Among 11 crystals of three elements, which one has a minimum direct gap of 1.059 eV, to within 0.060 eV? Candidates are calculated one after the other with optB88-vdW in CP2K 2026.2. Prior to these calculations, all structures were relaxed with rev-vdW-DF2.

For all candidates, the mean atomic mass is available in advance. The values are as follows.

```
candidate	mean atomic mass (u)
Sc4GeTe7 (P-3m1)	95.47
GeSb4Te7 (P-3m1)	121.07
WMo3Te8 (Pmm2)	124.37
InPO3 (R3m)	38.76
MgGeO2 (P4mm)	32.23
Sn3SeS2 (C2/m)	83.20
WMo3Te8 (Imm2)	124.37
W4SeS7 (P3m1)	86.56
WSeS (P6_3mc)	98.29
Ge2Sb2Te5 (P-3m1)	114.09
Sn2SeS3 (P3m1)	68.76
```

For crystals of three elements, previous results indicate that the minimum direct gap is mostly smaller where the mean atomic mass is higher. The next candidate is chosen on this basis. Starting with WMo3Te8 (Pmm2), the result obtained is 0.833 eV. Since the result falls short of the target, the next candidate should have a lower mean atomic mass. Ge2Sb2Te5, at 114.09 u, is selected and yields 0.312 eV. The outcome for Ge2Sb2Te5 runs against the rule of thumb, as it moves away from the target. The mean atomic mass is therefore not a complete guide, and further candidates are considered. As the result is too low, a candidate with a lower mean atomic mass is taken next. For Sn2SeS3 (68.76 u), the calculation gives 1.042 eV. This crystal is therefore the one sought, and the search ends after three runs.